This search determines the thickness of a hydrogen-capped film with (110) faces that gives SiGe (zinc blende) a band gap of 2.179 eV within 0.050 eV. Each run is a PW91 calculation in VASP. No runs can be made at settings other than 3.9, 5.9, 7.9 and 9.8 Å.

The search begins at 9.8 Å, which gives 1.121 eV. Starting from an extreme setting gave a value that is too low. That leaves settings on one side only, and the next run, with 7.9 Å, gives 1.274 eV. Moving further in the same direction to 5.9 Å gives 1.551 eV. Since the last step fell short of the target, the next setting is 3.9 Å. The result is 2.155 eV. The result lies close enough to the target of 2.179 eV, so no further run is needed.

The following table gives every run described above, in chronological order.

| thickness (Å) | band gap (eV) |
|---|---|
| 9.8 | 1.121 |
| 7.9 | 1.274 |
| 5.9 | 1.551 |
| 3.9 | 2.155 |